### Finding the pressure at which CdHgS2 (P3m1) reaches a target lattice parameter a

The goal is a lattice parameter a of 4.14 Å for CdHgS2 (P3m1), within 0.01 Å, by adjusting the pressure. The runs below were done with PET-OMAD-S in UPET. Runs can be set up at 0, 2, 4 and 6 GPa, but not at any setting other than these.

I started at 6 GPa, which gives 4.03 Å. The value so far is too low. Since pressure usually shortens the lattice parameters, the next setting to try is 2 GPa, which gives 4.10 Å.

Fitting a straight line to the last two runs gives roughly -0.3 GPa. Taking the nearest available setting, 0 GPa, the result is 4.14 Å. This result is close enough to 4.14 Å, and the search ends after three runs.